At which volume per atom does the pressure of Zn (Pm-3m) reach 0.6 GPa, within 0.3 GPa? We answer this with BLYP calculations in VASP. The search is limited to the settings 19.481, 20.293, 21.104 and 21.916 Å³.

A first run at 20.293 Å³ returns 0.1 GPa.

Because a smaller volume means a higher pressure, a result that is too low points to 19.481 Å³ as the next setting. That run gives 1.5 GPa. The search ends without a match. 19.481 Å³ and 20.293 Å³ are adjacent settings whose results enclose the target of 0.6 GPa, but neither lies within the tolerance. The best result comes from 20.293 Å³, which gives 0.1 GPa. Interpolating linearly, the target corresponds to about 20.00 Å³.